Which pressure brings InTe (rock salt) to the wanted mean nearest-neighbour distance

Here is how I looked for the pressure that brings the mean nearest-neighbour distance of InTe (rock salt) to 3.0750 Å, within 0.0060 Å. All runs used PBE in VASP. The setup allows runs at 0, 1.5, 3, 4.5 and 6 GPa, but not at any other setting.

First I tried 0 GPa and got 3.1434 Å.

With the current value too high, and given that pressure usually brings the atoms closer together, the sensible next step was 3 GPa. It produced 3.0768 Å.

Since that falls inside the tolerance, no further runs were needed. In total it took two runs.